Which of the single layers has the maximum atomic spin moment I need

This page records a search among 9 single layers for a maximum atomic spin moment of 1.573 μB (tolerance 0.100 μB). Calculations were done one by one with LDA in the unnamed plane-wave code.

Earlier calculations already give the mean nearest-neighbour distance for all candidates. Here they are:

| candidate | mean nearest-neighbour distance (Å) |
|---|---|
| Ta3CrTe4Se4 | 2.5588 |
| Ta3CrSe8 | 2.4943 |
| MgMnBr4 | 2.6216 |
| NiBr2 | 2.4626 |
| Ta3CrTe8 | 2.6689 |
| VO2 | 1.9048 |
| MnBr2 | 2.6193 |
| Ta3CrTe7Se | 2.6151 |
| Ta3CrTe3Se5 | 2.5176 |

In earlier results for single layers, the maximum atomic spin moment is mostly larger when the mean nearest-neighbour distance is larger. This trend guides the choice.

First candidate: MgMnBr4, with 4.297 μB. Since the result is above the target, I picked VO2, with a smaller mean nearest-neighbour distance of 1.9048 Å. Its result is 0.731 μB. That is too low, so next is a crystal with a larger mean nearest-neighbour distance: NiBr2, with 2.4626 Å. It gives 1.311 μB. Since the result is below the target, I picked Ta3CrSe8, with a larger mean nearest-neighbour distance of 2.4943 Å. Its result is 1.584 μB. This crystal is the match, and the search is finished after four runs.